## Which of the crystals of four elements comes closest to the wanted bulk modulus

Candidates from a set of 12 crystals of four elements are calculated in turn, with PET-MAD-S 1.6 in UPET, until one has a bulk modulus within 5.0 GPa of 158.0 GPa. Earlier calculations provide the following mean nearest-neighbour distance for the candidates.

```
candidate,mean nearest-neighbour distance (Å)
Al3GaIn2Sb6 (Cm),2.69
HfTiV4H8 (I-4),1.82
Cs2CdPbCl6 (Fm-3m),2.89
InCuSeS (Pm),2.38
Al2Ga2SbAs3 (Amm2),2.49
Sn2BrNF4 (Pmmm),2.14
Zr2Hf2SeS7 (Cm),2.56
Al3Ga2InSb6 (Cm),2.68
Ge3Sn3P6N2 (P-6),2.14
WMoSi3Ge (Pm),2.58
Sc3Al2InN6 (P3m1),2.00
Al3GaB2P6 (Cm),2.15
```

The choice is guided by earlier results for crystals of four elements. In these, a larger mean nearest-neighbour distance mostly accompanies a lower bulk modulus.

For the first candidate, Cs2CdPbCl6, the calculated bulk modulus is 28.8 GPa.

Since the value is too low, the search moves to a smaller mean nearest-neighbour distance. Sn2BrNF4, with 2.14 Å, gives 72.7 GPa.

To raise the value, a candidate with a smaller mean nearest-neighbour distance is taken: HfTiV4H8, at 1.82 Å. The result is 153.4 GPa.

This is the crystal sought. The search ends after three runs.